In this part I wanted to find out at which share of Hg replaced by Cd the lattice parameter b of Hg5Te4S (Imm2) reaches 22.8462 Å, within 0.0040 Å. To answer this I ran calculations with PET-MAD-S 1.6 in UPET 0.3.1. Runs were possible only at 0, 20, 60, 80 and 100 %, so I had to choose from these values.

I began with a run at 60 %, which gave 22.7941 Å. The first result was too low. To see which direction would bring it up, I also calculated at 20 % and got 22.8220 Å.

Since the change was in the right direction but too small, I continued to 0 % and got 22.8472 Å. Since this lies within the tolerance, I took it as the final result and stopped.